**Locating a crystal with a chosen Young's modulus among crystals that contain copper**

We searched 10 crystals that contain copper for a Young's modulus of 13 GPa (within 3 GPa). The Young's modulus of each candidate was computed in turn with AM05 in SIESTA 5.4.2.

We start from the volume per atom values of the candidates, which earlier calculations have already provided.

```
candidate         volume per atom (Å³)
CaCu2S2 (I4/mmm)                16.264
GaCuBTe4 (I-4)                  25.935
InCu2Sb (P-6m2)                 18.622
NiCu2 (fluorite)                13.005
Cu3AgBr4 (P-43m)                24.367
GaCuO2 (R-3m)                   11.020
Cu2PbS2 (I4/mmm)                17.506
CuAgBr2 (P-4m2)                 26.127
SrCu2S2 (I4/mmm)                17.376
HfCu (CsCl type)                16.163
```

We are guided by earlier results for crystals that contain copper, in which a larger volume per atom mostly came with a lower Young's modulus. First in line is CaCu2S2. Its Young's modulus is 55 GPa. Since the value is too high, the next candidate should have a larger volume per atom. We chose InCu2Sb, with 18.622 Å³, and found 83 GPa. The rule of thumb fails for InCu2Sb, whose result moved away from the target. The volume per atom is clearly not all that counts, but we keep going. Being above the target, this calls for a candidate with a larger volume per atom. CuAgBr2, at 26.127 Å³, gives 13 GPa. This meets the target of 13 GPa within the tolerance, so the search ends with this crystal.